This search covers 11 crystals of space group Cm that contain nitrogen and looks for an estimated Vickers hardness of 5 GPa within 1 GPa, using PET-OMAD-S as implemented in UPET 0.3.1 for one candidate after another. The table below lists the bulk modulus of each candidate, taken from earlier calculations.

| candidate | bulk modulus (GPa) |
|---|---|
| Al2GaPN2 | 135.8 |
| In5AsP2N2 | 80.0 |
| Al2In4PN5 | 128.4 |
| AlGa2BN4 | 210.6 |
| AlGa2InAs2N2 | 97.2 |
| AlGaIn3N5 | 150.4 |
| AlGaIn4N6 | 146.8 |
| In4As2PN | 66.2 |
| B4PN3 | 276.4 |
| AlB3N4 | 300.1 |
| B2PN | 222.4 |

For crystals of space group Cm that contain nitrogen, earlier results show an estimated Vickers hardness that is mostly higher where the bulk modulus is higher. We let this guide which candidate to try.

We begin with AlGa2InAs2N2 and obtain 7 GPa. That is too high, so next we take a crystal with a lower bulk modulus: In5AsP2N2, whose bulk modulus is 80.0 GPa. It gives 5 GPa. This is close enough to the target of 5 GPa, and the search ends with this crystal after two runs.